**Candidate selection for a required formation energy among crystals that contain bismuth**

The task is to find which of 12 crystals that contain bismuth has a formation energy of −0.874 eV/atom, to within 0.080 eV/atom. The formation energy is calculated for one candidate at a time with PBE in VASP.

Previous calculations provide the volume per atom for each candidate, as follows.

```
candidate            volume per atom (Å³)
Ba2PbBiS6 (C2/m)                    28.64
NaTi2BiO6 (C2/m)                    15.76
LaBi2BrO4 (P4/mmm)                  19.07
MgSnBi2O6 (Cm)                      14.42
MgSnBi2 (R3m)                       38.39
Li6AgBiO6 (R-3m)                    10.81
Zn2BiBr (R-3m)                      25.76
NiPdBi2 (P-3m1)                     21.60
RbLiBi2O4 (C2)                      20.91
AlRuBi2O6 (Pmm2)                    12.33
Nd3MnBi5 (P6_3/mcm)                 29.34
GaBiTeO2 (I4mm)                     18.12
```

The selection draws on earlier results for crystals that contain bismuth, in which a larger volume per atom has mostly been accompanied by a higher formation energy.

First candidate: Li6AgBiO6, giving a formation energy of −1.493 eV/atom.

Next comes GaBiTeO2, chosen for its larger volume per atom of 18.12 Å³ because the last result was too low, and it yields −0.830 eV/atom.

This crystal fits the target, and the search stops here.